**Tuning the mean nearest-neighbour distance of Ge2Sn4Te3Se3 (P2/m) by biaxial strain in the (001) plane**

This search varies the biaxial strain in the (001) plane for Ge2Sn4Te3Se3 (P2/m). The target is a mean nearest-neighbour distance of 2.9491 Å, give or take 0.0010 Å. The calculations use PBEsol in VASP. The settings available for runs are -1, -0.5, 0, +0.5 and +1 %, and no others.

The search begins with a run at 0 %, which gives 2.9373 Å. The value so far is too low. We know that stretching a crystal usually moves its atoms apart. This points to +1 % as the next setting. It gives 2.9497 Å. The result lies within the tolerance. No further runs are needed. Interpolated, the point where the value equals 2.9491 Å lies near +0.952 %.